**Search over biaxial strain in the (001) plane for a chosen volume per atom of BAs (zinc blende)**

The aim is to find the biaxial strain in the (001) plane that brings the volume per atom of BAs (zinc blende) to 14.141 Å³, with a tolerance of 0.030 Å³. Runs were done with PBE in GPAW 26.7.0. The available settings are limited to 0, +1, +2 and +3 %.

Starting at 0 %, the result is 13.938 Å³. The value so far is too low. Since stretching a crystal usually gives it more volume, the next run uses +1 %, which gives 14.148 Å³. With this, the tolerance is satisfied and the search was stopped. Interpolating between the runs, a value of exactly 14.141 Å³ is estimated at about +0.97 %.